### Finding the share of Ge replaced by Sn at which SiGe3O8 (P2/m) reached a chosen volume per atom

Our goal was a volume per atom of 9.25 Å³, within 0.10 Å³, for SiGe3O8 (P2/m). The question was which share of Ge replaced by Sn gave this, and we found out by calculation with PBE in the unnamed code. We restricted ourselves to 0, 33.3, 66.7 and 100 %, because no calculations could be carried out at any other setting.

At 100 %, the first calculation gave 11.38 Å³. We had started at one end of the range, and the result there was already too high. Because no setting lay further out on that side, the search could only continue in the other direction. The next run used 66.7 % and returned 10.67 Å³. From the last two points, a straight line gave about 0 % for the target. The nearest available setting was 0 %. It gave 9.31 Å³. That result fell within the tolerance of the target, and we ended the search after three runs.